The objective was a band gap of 2.29 eV, within 0.07 eV, from one of 12 crystals that contain indium. Candidates were calculated one after another in CP2K with LDA. The structures were not relaxed in these runs. They had been relaxed earlier with PBEsol. The mean atomic mass was known for each candidate in advance:

| candidate | structure | mean atomic mass (u) |
|---|---|---|
| YGa2InO6 | P-3m1 | 44 |
| Y3InC | Pm-3m | 79 |
| InNi2Ag | P-6m2 | 85 |
| InAlSb2 | P3m1 | 96 |
| AlInO3 | cubic perovskite | 38 |
| Al3InN4 | Cm | 31 |
| GaInP2 | R3m | 62 |
| In6PN5 | P31m | 66 |
| GaInN2 | Cm | 53 |
| In8Te3SeS4 | Cmm2 | 94 |
| Sc2InN3 | I4/mmm | 41 |
| AlGaInN3 | Cc | 42 |

The choice was guided by earlier results for crystals that contain indium, among which a higher mean atomic mass mostly went with a smaller band gap.

A first calculation for YGa2InO6 returned 1.81 eV. To bring the value up, a lower mean atomic mass was needed. Al3InN4, at 31 u, was calculated and returned 2.33 eV. This crystal fulfilled the target, 2.29 eV, and the search ended after two runs.